Search over strain along [1-100] under uniaxial stress for BN (P6_3/mmc): the mean nearest-neighbour distance should come to 1.4430 Å within 0.0020 Å. Calculations: GFN1-xTB, tblite 0.8.0. Calculations can be done at -0.8, 0, +0.8 and +1.6 % only.

Initial setting 0 % gives 1.4462 Å. The value so far is too high. Since stretching a crystal usually moves its atoms apart, the next setting is −0.8 %, which gives 1.4384 Å. The search ends without a match. −0.8 % and 0 % are neighbours among the available settings, and their results bracket 1.4430 Å without either falling within the tolerance. Closest is 0 %, with 1.4462 Å. Linear interpolation puts the target at about −0.33 %.